At which biaxial strain in the (0001) plane does LiSbTe2 (R-3m) reach a minimum direct gap of 1.12 eV, within 0.01 eV? We settle this with HSE06@PBE calculations done in GPAW 26.7.0. The crystal structures were relaxed beforehand with PBE, a different method from the one used for these values. The setup allows runs at -3, -2, -1 and 0 % only, and nothing in between.

A first run at -1 % yields 1.18 eV. That is too high, and one run does not tell us which way to go, so we made a second run at -2 %. It gives 1.25 eV. Taking a straight line through the last two runs, we expect the target near -0.1 %. The run at 0 %, the nearest setting available, gives 1.12 eV. That result falls inside the tolerance, and the search ends after three runs.